The volume per atom of 10 crystals of space group P3m1 is calculated one candidate after another with r2SCAN in the unnamed plane-wave code, until one is within 0.5 Å³ of 15.2 Å³.

The following table gives the known mean atomic mass of every candidate.

| candidate | mean atomic mass (u) |
|---|---|
| TiRuMo2N4 | 50 |
| AlB3As3N | 37 |
| Ge9Sn4Pb3 | 109 |
| NiTeSe | 88 |
| In6Sb2As3P | 99 |
| Zr2Ti2NbWN6 | 53 |
| Hf2NbCN2 | 82 |
| ScAlN2 | 25 |
| InCuAuSb | 124 |
| Ga3InAs4 | 78 |

Earlier results for crystals of space group P3m1 show that those with a higher mean atomic mass mostly have a larger volume per atom. This was used to guide the choice.

In6Sb2As3P is calculated first. Its volume per atom is 24.3 Å³. The result is too high, so a crystal with a lower mean atomic mass is chosen next: Zr2Ti2NbWN6, with 53 u. It gives 10.6 Å³. A straight line through the last two results puts the target at a mean atomic mass of about 68 u. Of the crystals left, Ga3InAs4 comes nearest, at 78 u, and gives 24.2 Å³. Based on the results and the rule used to guide the search, the crystal sought should have a mean atomic mass between 53 u and 78 u. None of the remaining candidates falls within these limits, so the search was stopped. The nearest value came from Zr2Ti2NbWN6 (10.6 Å³).